## Films that contain nitrogen: search by minimum direct gap

This section searches 8 films that contain nitrogen for a minimum direct gap of 0.47 eV within 0.06 eV, calculating one candidate after another with r2SCAN in the unnamed plane-wave code.

The mean nearest-neighbour distance of each candidate is known from earlier calculations and is listed below.

| candidate | crystal structure | film | mean nearest-neighbour distance (Å) |
|---|---|---|---|
| ScN(001) | rock salt | 15.8 Å | 2.21 |
| YAl6In2N9(11-20) | – | 10 Å, Y at the surface | 1.90 |
| Mg3N2(10-10) | P6_3/mmc | 12.0 Å | 2.05 |
| Si3N4(0001) | P6_3/m | 4.4 Å | 1.66 |
| Y3AlN4(11-20) | R-3m | 5.0 Å | 2.16 |
| Sc2InN3(10-10) | P-3m1 | 14.0 Å | 2.15 |
| AlBN2(010) | Pmc2_1 | 5.0 Å | 1.58 |
| ScAl6In2N9(11-20) | – | 10 Å, Sc at the surface | 1.90 |

Earlier results for films that contain nitrogen show that those with a larger mean nearest-neighbour distance mostly have a smaller minimum direct gap. This guides the choice of the next candidate.

1. ScN(001) is calculated first. Its minimum direct gap is 0.33 eV.
2. The value is below the target, which calls for a smaller mean nearest-neighbour distance. Y3AlN4(11-20), at 2.16 Å, gives 0.49 eV.

This crystal is the one sought, and the search ends after two runs.